## Picking a crystal by its volume per atom from among crystals that contain yttrium

Among 10 crystals that contain yttrium, I looked for a volume per atom of 21.386 Å³ to within 0.600 Å³, calculating one candidate at a time with PET-OMat-S in UPET.

For every candidate, the mean atomic mass is already known:

| candidate | structure | mean atomic mass (u) |
|---|---|---|
| Cs2YInBrCl5 | I4mm | 73 |
| LaLuY2O6 | Cm | 59 |
| YS | rock salt | 60 |
| YZnFeO4 | R3m | 39 |
| ErYGaCd | F-43m | 110 |
| YHg | R-3m | 145 |
| LiYTe2 | R-3m | 88 |
| Y2InN3 | Immm | 56 |
| YNiPt4 | Cmmm | 155 |
| LiY2MgNi | Cmmm | 54 |

Among crystals that contain yttrium, earlier results suggest that a higher mean atomic mass mostly goes with a larger volume per atom. That gave me a way to choose.

I began with LaLuY2O6 and got 14.308 Å³. Since the value is too low, I chose LiYTe2, with a mean atomic mass of 88 u, which is higher. The result is 28.837 Å³. The linear estimate from the last two results is a mean atomic mass of about 73 u. Cs2YInBrCl5, with 73 u, is nearest among those left and gives 38.684 Å³. The rule of thumb failed for Cs2YInBrCl5, whose result moved away from the target. So the mean atomic mass is only part of the picture, and I continued. Since the value is too high, I chose YS, with a mean atomic mass of 60 u, which is lower. The result is 21.098 Å³. This crystal fits the target of 21.386 Å³, and I stopped there after four runs.